# Locating a given mean nearest-neighbour distance among crystals that contain aluminium

A search was made among 9 crystals that contain aluminium for a mean nearest-neighbour distance of 2.36 Å, within 0.03 Å, with each candidate calculated in turn using vdW-DF3-opt2 in Quantum ESPRESSO. The mean atomic mass of each candidate was already known and is listed in the following table.

| candidate | structure | mean atomic mass (u) |
|---|---|---|
| AlCo4Si3Ge4 | I-42m | 53.12 |
| Ti3Al2W | P4/mmm | 63.57 |
| AlBPN | P3m1 | 20.69 |
| AlGaSbP | P3m1 | 62.36 |
| Sc3AlO | Pm-3m | 35.57 |
| Ti2Al | P6_3/mmc | 40.91 |
| AlN | rock salt | 20.49 |
| TiAlPt2 | P4/mmm | 116.25 |
| MgAl2Se4 | R-3m | 56.31 |

In earlier results for crystals that contain aluminium, crystals whose mean atomic mass was higher mostly also had a larger mean nearest-neighbour distance. Candidates were chosen with this in mind.

The first calculation, for MgAl2Se4, yielded 2.41 Å. As the value exceeded the target, the next candidate was AlCo4Si3Ge4, whose mean atomic mass was lower at 53.12 u. The result was 2.35 Å. With this result the search was complete, as the crystal met the target.